### Density across a set of crystals of three elements

Among 11 crystals of three elements, a crystal with a density within 0.300 g/cm³ of 5.817 g/cm³ is sought. Each candidate is calculated in turn with PBEsol, using VASP 6.6.1.

For all candidates, the mean atomic mass is known in advance:

```
candidate	mean atomic mass (u)
Y3CCl5 (P-62m)	51
CdSnAs2 (Aem2)	95
Co3Ni3W2 (Amm2)	90
BaNi2As2 (C2/m)	81
FeRuSi4 (R-3m)	45
AgBiTe2 (P4/mmm)	143
LaIrGe (I4_1md)	135
ZrRuTe (half-Heusler)	107
Ni6Bi5Sb (R32)	127
Hf5MoC4 (P-3m1)	104
NbV2B6 (R-3m)	29
```

Since earlier results for crystals of three elements mostly pair a higher mean atomic mass with a higher density, the candidates are chosen accordingly.

A first calculation for Co3Ni3W2 gives 13.235 g/cm³.

This lies above the target. With its lower mean atomic mass of 29 u, NbV2B6 is calculated next and gives 5.828 g/cm³.

This crystal satisfies the tolerance and is the one looked for, and the search concludes after two runs.